We searched 16 crystals that contain hafnium for one with a volume per atom of 32.0 Å³ (within 0.4 Å³). Candidates were calculated one after another with PBE+D3(BJ) in VASP.

The table below gives the known mean atomic mass of each candidate.

```
candidate     structure  mean atomic mass (u)
Hf2Mo2Te3Se5       P3m1                 110.5
HfSn4S10          P-3m1                  64.9
HfTeSe            P-6m2                 128.4
HfTe5              Cmcm                 136.1
ZrHfCl4F4            P2                  48.8
ZrHfSeS5             Pm                  63.6
HfVPtTe6           P3m1                 132.2
HfSnSe3S           P3m1                  94.4
ZrHfBr3Cl5           P1                  68.7
ZrHfSe4          P2_1/m                  97.6
ZrHfTiSe6          P3m1                  87.9
ZrHf2SeS5            Cm                  76.4
Hf2TiSe2S4        P-3m1                  76.8
HfPt2TeS5            Cm                  95.2
HfSnS4             C2/m                  70.9
HfSn2S6            C2/m                  67.6
```

We used a trend from earlier results for crystals that contain hafnium: those with a higher mean atomic mass mostly have a larger volume per atom.

First calculated was HfTeSe, with a volume per atom of 26.4 Å³. Too low. The next candidate, HfTe5, had a higher mean atomic mass of 136.1 u and came out at 31.9 Å³. The result was within the tolerance, and the search ended with this crystal.